Finding the share of Ga replaced by Sc that gives AlGa3In2N6 (Cm) a target volume per atom

At which share of Ga replaced by Sc does the volume per atom of AlGa3In2N6 (Cm) reach 13.458 Å³, within 0.070 Å³? You answer this with PBE calculations in CP2K. You can run the calculation only at 0, 33.3, 66.7 and 100 %.

The first run, at 0 %, gives 12.986 Å³. The first value is too low, and the setting behind it already lies at the edge of the range. The remaining candidates all lie on one side, and 33.3 % comes next. It yields 13.461 Å³. With this result the search is complete. The interpolated setting for exactly 13.458 Å³ is about 33.1 %.